A target Fermi velocity among crystals of space group Cmmm

Among 9 crystals of space group Cmmm, I looked for one with a Fermi velocity of 8.31 ×10⁵ m/s, within 0.20 ×10⁵ m/s. I calculated the Fermi velocity with LDA in GPAW, one candidate at a time.

Earlier calculations give the volume per atom for all candidates. I list them below.

```
candidate,volume per atom (Å³)
TaSi,15.1
RuW,14.3
NbSi,15.1
AlW,14.8
VSi,12.4
TaW3,15.7
NiCu3,10.7
FeRh,12.5
NbW,16.0
```

Earlier results show that, among crystals of space group Cmmm, a larger volume per atom mostly goes with a higher Fermi velocity. This guided which candidate I tried next.

The search began with AlW, which gave a Fermi velocity of 7.36 ×10⁵ m/s. The value lies below the target, so I went on to TaW3, whose volume per atom is larger (15.7 Å³). It gave 7.74 ×10⁵ m/s. Since the result was too low, the next candidate needed a larger volume per atom. I chose NbW, with 16.0 Å³, and got 8.21 ×10⁵ m/s. That is the crystal I was looking for: NbW, with 8.21 ×10⁵ m/s, found in three runs.